I wanted to know at which strain along [1-100] under uniaxial stress the uniaxial stress of VWS4 (P-6m2) would come to -1.057 GPa, within 0.200 GPa. This was worked out with PBE+D3(BJ) calculations in VASP 6.6.1. Because runs were possible at -1, -0.5, +0.5 and +1 % only, the search was restricted to this set of settings.

A first run was made at +1 %. It gave 2.027 GPa. At this point the value was too high. From physics, more stretching needs more tensile stress. Following this, -0.5 % was run next and gave -1.046 GPa. The result was within the tolerance, and the search ended here after two runs.